Among 12 crystals that contain sulfur, one is sought whose shear modulus equals 20.8 GPa within 2.0 GPa. Each candidate is calculated in turn with MACE-MPA-0 in MACE. Earlier calculations give the volume per atom of each candidate, as listed in the following table.

| candidate | volume per atom (Å³) |
|---|---|
| CaOsS3 (Pnma) | 18.5 |
| Li2TaNbS6 (Pmc2_1) | 20.6 |
| Mg4Se3S5 (P1) | 22.4 |
| Sr2MgReS6 (Fm-3m) | 22.4 |
| MgNb2S4 (Pnnm) | 18.0 |
| Na3PSe2S2 (Cc) | 23.8 |
| Sc3CuSe2S3 (P-62m) | 30.0 |
| Ca2Ti2SO5 (Fmm2) | 14.4 |
| Mg5TeS4 (R-3m) | 19.3 |
| MgZn2S3 (P3m1) | 21.2 |
| InPbS2 (P4/mmm) | 25.2 |
| Mg3HgSeS3 (P3m1) | 25.2 |

Earlier results for crystals that contain sulfur indicate that the volume per atom and the shear modulus mostly move in opposite directions. Candidates with a larger volume per atom are therefore expected to have a lower shear modulus.

1. For the first candidate, MgNb2S4, the calculated shear modulus is 56.2 GPa.
2. Because the last result is too high, the search moves to a crystal with a larger volume per atom, namely InPbS2 (25.2 Å³). The result is 20.7 GPa.

This is close enough to the target of 20.8 GPa, and the search among the crystals ends here.